Finding a crystal with a given band gap among crystals of three elements

Among 12 crystals of three elements, we look for one whose band gap equals 1.529 eV to within 0.200 eV. The band gap is calculated with PBEsol+D3 in SIESTA 5.4.2, one candidate after another. The crystal structures used here had been relaxed beforehand with PBEsol.

As a guide, the following table gives the known mean atomic mass of each candidate.

| candidate | structure | mean atomic mass (u) |
|---|---|---|
| SiGeO4 | P1 | 27 |
| Zn7Se2S5 | I-4m2 | 55 |
| CuBiS2 | Pnma | 84 |
| LiPN2 | I-42d | 16 |
| AgBiS2 | R-3m | 95 |
| CdSe2O5 | C2/c | 44 |
| MgZn5O6 | P31m | 37 |
| Si3GeO8 | P1 | 24 |
| GaAlN2 | P-4m2 | 31 |
| Zn7Se6S | Imm2 | 69 |
| CaBeO4 | P2_1/c | 19 |
| Ga5InN6 | R3 | 46 |

For crystals of three elements, earlier results suggest that the mean atomic mass and the band gap tend to move in opposite directions: a higher mean atomic mass mostly comes with a smaller band gap. This helps us choose among the candidates.

We start with Si3GeO8, whose band gap comes out as 5.004 eV.

Since the result is too high, CuBiS2 comes next. Its mean atomic mass of 84 u is higher. The calculation gives 0.488 eV.

By a linear estimate from the last two results, the target should lie at a mean atomic mass of about 70 u. The candidate left that comes nearest is Zn7Se6S, with 69 u, and its result is 1.528 eV.

The search ends with Zn7Se6S, whose value of 1.528 eV meets the target after three runs.